The aim here is a band gap of 3.334 eV for MgC2 (I4/mmm), accurate to 0.030 eV, and the setting to vary is the thickness of a film with (001) faces. All runs use HSE06@PBE in GPAW 26.7.0. For the structures themselves we relied on a previous relaxation with r2SCAN. It is worth stating the constraint explicitly: the only settings available for runs are 8.4, 11.2, 14.1 and 16.9 Å.

At 16.9 Å, the starting point, the result is 3.211 eV. The first run used a setting at one end of the available range, and its value came out too low. Only settings on one side remain, so the next run uses 11.2 Å. It gives 3.546 eV.

The target is enclosed by the runs at 11.2 Å and 16.9 Å. A run at 14.1 Å, between the two, gives 3.341 eV. This is within the tolerance, and the search is complete after three runs.